Our aim was to tune the pressure until the mean nearest-neighbour distance of Se (P3_221) came within 0.0020 Å of 2.4606 Å. All runs were done in Quantum ESPRESSO with PBE+D3(BJ). Only the settings 0, 2, 4 and 6 GPa were possible for the runs.

At 0 GPa, the result is 2.4425 Å. The value from the first run, at the extreme setting, was too low. With only one direction left to go, we moved on to 4 GPa. This run gave 2.4638 Å. The target lies between the results at 0 GPa and 4 GPa, so we tried 2 GPa, which lies between them. It gives 2.4562 Å. We could not find a setting that hits 2.4606 Å within the tolerance. It sits between the results of the neighbouring settings 2 GPa and 4 GPa. Of these, 4 GPa comes closest with 2.4638 Å. Drawing a straight line between them suggests the target would be reached at about 3.2 GPa.